Among 13 crystals of four elements, a crystal is sought with an elastic constant C11 of 301.5 GPa, within a tolerance of 9.0 GPa. The elastic constant C11 of each candidate is calculated in turn with HSE06, using VASP. Previous calculations supply the following values of the formation energy for the candidates.

```
candidate    structure  formation energy (eV/atom)
Sc2CuAgO4        P-6m2                      -2.506
Hf2SiGeO8        I-4m2                      -3.066
Sr2LuFeO6        Fm-3m                      -2.474
AlCd2AgSe4       I-42m                      -0.768
AlCdPS             R3m                      -0.739
Ga2CdSiAs4       I-42m                      -0.330
CaMg2AsP          P3m1                      -1.074
Sr2YFeO6         Fm-3m                      -2.481
ScCdPS             R3m                      -0.991
Ba2TiPbO6        Fm-3m                      -2.505
Al4GaSb2As3      I-4m2                      -0.459
MgZrTlIr         F-43m                      -0.403
AlCd2AgS4        I-42m                      -0.822
```

For crystals of four elements, earlier results suggest that a higher formation energy usually accompanies a lower elastic constant C11, and the candidates are chosen with this in mind. Hf2SiGeO8 is calculated first and gives 424.8 GPa. This result is too high, so a crystal with a higher formation energy is taken next: Sr2YFeO6, with a formation energy of -2.481 eV/atom. It gives 298.0 GPa. This crystal is therefore the one sought, and the search ends.